To find the biaxial strain in the (100) plane that gives Hf2Ta3V3C8 (Pm) a volume per atom of 11.00 Å³ (within 0.03 Å³), I ran a series of PBE calculations in VASP 6.6.1. Only the following settings can be run: 0, +1, +2 and +3 %.

At 0 % the result is 10.84 Å³. Here it helps to recall that stretching a crystal usually gives it more volume. The value is currently too low, so the next run uses +1 % and gives 11.00 Å³. This result is close enough to 11.00 Å³, and the search ends after two runs.